Share of Ta replaced by Mo needed for a chosen lattice parameter a in TaC (rock salt)

The aim here is to find the share of Ta replaced by Mo at which TaC (rock salt) has a lattice parameter a of 4.3652 Å, give or take 0.0050 Å. Each run uses r2SCAN in VASP 6.6.1. The available settings are limited to 0, 25, 50, 75 and 100 %.

The first run, at 75 %, gives 4.3926 Å. That is above the target, and a single run does not show which way to move, so a second run is made at 25 %. It gives 4.4441 Å. The result moved the wrong way, so 100 %, on the other side, comes next. It gives 4.3648 Å. Close enough to 4.3652 Å, so no further runs are needed.